Which of 8 crystals with the rock-salt structure that contain arsenic has a density of states near the Fermi level of 0.8 states/eV per atom, within 0.1 states/eV per atom? We calculated the density of states near the Fermi level with PBE in FLEUR, one candidate at a time. The crystal structures had been relaxed beforehand with PBEsol. The table lists the mean atomic mass of each candidate, which was already known.

| candidate | mean atomic mass (u) |
|---|---|
| TaAs | 127.9 |
| FeAs | 65.4 |
| AlAs | 51.0 |
| BAs | 42.9 |
| GaAs | 72.3 |
| HoAs | 119.9 |
| InAs | 94.9 |
| TiAs | 61.4 |

The choice of candidates followed a trend from earlier results for crystals with the rock-salt structure that contain arsenic. In these, the mean atomic mass and the density of states near the Fermi level mostly rise together.

1. The first calculation, for FeAs, gives 1.5 states/eV per atom.
2. The value is too high. The next candidate, TiAs, has a lower mean atomic mass of 61.4 u and gives 0.8 states/eV per atom.

Its value matches 0.8 states/eV per atom within the tolerance, so this crystal is the one we looked for.